Among 12 crystals of three elements, a crystal with a longitudinal speed of sound of 2.3 km/s, within 0.2 km/s, was sought. Candidates were calculated one after another with MACE-MPA-0+D3(BJ) in MACE. The table below gave the known mean atomic mass of each candidate.

\begin{tabular}{lrr}
\hline
candidate & structure & mean atomic mass (u) \\
\hline
ScGa3O6 & R3 & 35.01 \\
LuScO3 & R32 & 53.58 \\
GaBiO3 & cubic perovskite & 65.34 \\
HfGeO4 & Cmmm & 52.52 \\
MgSiO3 & R-3c & 20.08 \\
Cs2PtI6 & Fm-3m & 135.81 \\
Al2CdTe4 & spinel & 96.68 \\
Lu3NbO7 & Pnma & 66.35 \\
VGaO4 & Cmmm & 30.78 \\
Sc3InN4 & Cmmm & 38.21 \\
Ga4AsP3 & Amm2 & 55.84 \\
Hg3SeS2 & C2 & 124.14 \\
\hline
\end{tabular}

Among crystals of three elements, a higher mean atomic mass had mostly gone with a lower longitudinal speed of sound in earlier results, and the candidates were chosen accordingly.

First, Lu3NbO7 was calculated, giving 5.3 km/s. The value lay above the target. Cs2PtI6, with a higher mean atomic mass of 135.81 u, was calculated next and gave 1.9 km/s. The linear estimate from the last two results pointed to a mean atomic mass of about 127.64 u, and Hg3SeS2, whose mean atomic mass was 124.14 u, came closest of the remaining crystals. It gave 2.3 km/s. With this result, the crystal that had been sought was found after three runs.